**Matching a required electron affinity within a set of films with (11-20) faces**

Among 13 films with (11-20) faces, the search looks for one with an electron affinity of 3.95 eV, within 0.05 eV. Each candidate is calculated separately with r2SCAN in VASP 6.6.1.

For each candidate, the band gap is already known from earlier calculations:

| candidate | crystal structure | film | band gap (eV) |
|---|---|---|---|
| In2AsP(11-20) | R3m | 4.2 Å | 1.981 |
| Y2ScAlO6(11-20) | P-6m2 | 7.1 Å | 3.690 |
| Al4PN3(11-20) | P3m1 | 6.5 Å | 1.901 |
| GeSn4Te4Se(11-20) | R3m | 8.7 Å | 0.848 |
| MgZnSeS(11-20) | R3m | 4.0 Å | 3.542 |
| In4CdSb4S(11-20) | R3m | 6.8 Å | 0.681 |
| ZnHgTeSe(11-20) | P3m1 | 8.5 Å | 1.518 |
| GaIn2Sb2As(11-20) | P3m1 | 8.8 Å | 0.984 |
| KSn2AsBr2(11-20) | P-6m2 | 4.2 Å | 1.461 |
| Cd2PI(11-20) | P3m1 | 8.7 Å | 1.680 |
| Ga3InSb2As2(11-20) | P3m1 | 6.4 Å | 0.651 |
| GaAlAs2(11-20) | R3m | 10.0 Å | 1.090 |
| AlGa2Sb3(11-20) | P3m1 | 4.4 Å | 1.364 |

Earlier results for films with (11-20) faces show that those with a larger band gap mostly have a smaller electron affinity. The search uses this to choose the next candidate. The first run, for Cd2PI(11-20), yields an electron affinity of 3.77 eV. Too low. The next candidate, KSn2AsBr2(11-20), has a smaller band gap of 1.461 eV and gives 3.14 eV. The result for KSn2AsBr2(11-20) moved away from the target, against the rule of thumb, so band gap is not all that counts. The search continues. To raise the result, the search moves to a smaller band gap, choosing Ga3InSb2As2(11-20) (0.651 eV). Its result is 4.52 eV. A straight line through the last two results puts the target at a band gap of about 0.986 eV. Of the remaining candidates, GaIn2Sb2As(11-20) comes nearest, at 0.984 eV, and gives 3.88 eV. Linear estimate from the last two results: a band gap of about 0.948 eV. Nearest candidate left: GeSn4Te4Se(11-20), with 0.848 eV, giving 3.96 eV. This crystal meets the target of 3.95 eV, found after five runs.